Search among crystals that contain boron for a set volume per atom

Which of 10 crystals that contain boron has a volume per atom of 20.18 Å³, within 0.40 Å³? We calculate the volume per atom one candidate at a time with PBE in VASP 6.6.1.

The following table gives the known mean atomic mass for all candidates.

| candidate | structure | mean atomic mass (u) |
|---|---|---|
| InBSbAs | P3m1 | 80.6 |
| B4PN3 | P-43m | 14.5 |
| Al2B2AsN3 | Amm2 | 24.1 |
| TmMn4B4 | P4_2/n | 48.0 |
| Ga2B2Sb2AsP | Pm | 63.8 |
| NdMnB4 | Pbam | 40.4 |
| Cr3TlB4 | Pmmm | 50.5 |
| AlInB2As4 | R3m | 57.9 |
| TbCrB2 | Imma | 58.1 |
| PrMnB3C | Pbam | 40.0 |

For crystals that contain boron, earlier results link a higher mean atomic mass to a larger volume per atom in most cases. Candidates are picked with this in mind. We begin with TmMn4B4, which gives 10.64 Å³. To raise the value, the next candidate has a higher mean atomic mass. This is InBSbAs at 80.6 u, giving 23.70 Å³. This is too high, so the next candidate has a lower mean atomic mass: TbCrB2, with 58.1 u. It gives 13.44 Å³. Too low. The next choice is Ga2B2Sb2AsP, whose mean atomic mass of 63.8 u is higher, and its result is 20.41 Å³. That meets the target of 20.18 Å³ within the tolerance. The search ends here, after four runs.